We have been working through 10 crystals that contain oxygen to find one with an effective electron mass of 0.24 mₑ, within 0.01 mₑ, by calculating the effective electron mass of each candidate in turn with PBEsol+D3 in SIESTA. The structures used here were relaxed beforehand with PBEsol. The table below lists the minimum direct gap of the candidates, taken from calculations carried out earlier.

| candidate | minimum direct gap (eV) |
|---|---|
| SiO2 (Ima2) | 7.03 |
| Na2ZnSnO4 (C2/m) | 1.73 |
| MgZnSiO4 (I2_12_12_1) | 3.55 |
| LiH2BrO (Cmcm) | 4.61 |
| SiGeSn2O8 (I-4) | 1.43 |
| AlGa2InO6 (P-3m1) | 2.17 |
| LiH2IO (Cmcm) | 3.80 |
| MgCdSn2O6 (R3) | 1.75 |
| MgZn5O6 (P31m) | 1.28 |
| Si2GeSnO8 (Cmm2) | 2.19 |

The selection was guided by the trend seen earlier for crystals that contain oxygen, in which a larger minimum direct gap mostly comes with a larger effective electron mass. Our starting point was LiH2BrO, for which the calculation gave 0.37 mₑ. The result was too high. We therefore chose a candidate with a smaller minimum direct gap, LiH2IO with 3.80 eV, and obtained 0.32 mₑ. A straight line through the last two results puts the target at a minimum direct gap of about 2.50 eV. Of the remaining candidates, Si2GeSnO8 comes nearest with 2.19 eV, and it gave 0.31 mₑ. This is too high, so we turned next to a crystal with a smaller minimum direct gap, namely AlGa2InO6, whose minimum direct gap is 2.17 eV. It gave 0.24 mₑ. With this result the sought crystal had been found, and no further candidates were examined.